We seek the shear strain between [001] and [100] at which SiO2 (P4_32_12) has a minimum direct gap of 6.35 eV (tolerance 0.01 eV). The minimum direct gap is calculated with PBE+D3(BJ), using PySCF. Structural relaxation had been carried out beforehand with LDA. Calculations can only be run at the following settings: 0, +2.25, +4.5 and +6.75 %.

Starting at 0 %, the calculation gives 6.38 eV. The first run, at the outermost setting, gave a value that is too high. With that, the search can only move in one direction. Next comes +4.5 %, with a result of 6.28 eV. A straight line through the two latest results meets the target near +1.4 %, so the next run is at +2.25 %: 6.35 eV. This falls within the tolerance, which ends the search.